Target: a mean nearest-neighbour distance of 2.4526 Å for Ga6TeSe2S3 (single layer), within 0.0002 Å, reached by adjusting the strain along a shortest lattice vector under uniaxial stress. Each run is a PET-OMat-S calculation in UPET 0.3.1. No settings other than -1.6, -0.8, 0, +0.8 and +1.6 % are available for runs.

A first run at +0.8 % gives 2.4531 Å. So far the result is too high. It is known that stretching a crystal usually moves its atoms apart. The next setting was therefore -0.8 %, which gave 2.4468 Å. The results at -0.8 % and +0.8 % bracket the target. At 0 %, in between, 2.4526 Å is obtained. The target is reached within the tolerance, and the search is stopped.